The question is which of 11 crystals that contain cadmium has a band gap of 0.8 eV, within 0.1 eV. The band gap is calculated for one candidate at a time with PBEsol in VASP.

Earlier calculations provide the formation energy for all candidates. The table gives them.

| candidate | formation energy (eV/atom) |
|---|---|
| Mg2ZnCdS4 (Cm) | -1.06 |
| CdNi3C (Pm-3m) | -0.04 |
| Cd2SeS (Pmc2_1) | -0.59 |
| Li2Cd2Pd3Pt9 (Fmm2) | -0.26 |
| BaCdAs2O7 (P-1) | -1.73 |
| Zn2CdSe2S (P1) | -0.65 |
| CdZnS2 (P6_3mc) | -0.69 |
| Al2CdTe2Se2 (Ama2) | -0.53 |
| HgCdSe2 (P3m1) | -0.37 |
| LiCdB2 (P-6m2) | 0.23 |
| Li6ZnCd (R-3m) | -0.12 |

For crystals that contain cadmium, the formation energy and the band gap tend to move in opposite directions. A higher formation energy usually means a smaller band gap. The search uses this pattern.

1. For HgCdSe2, the first candidate, the band gap is 0.0 eV.
2. The result falls short. Next comes CdZnS2, with a lower formation energy of -0.69 eV/atom. The calculation gives 1.3 eV.
3. The linear estimate from the last two results is a formation energy of roughly -0.57 eV/atom. Cd2SeS, with -0.59 eV/atom, is the closest of those left, and its result is 0.8 eV.

The crystal matches the target within the tolerance. No further candidates are needed.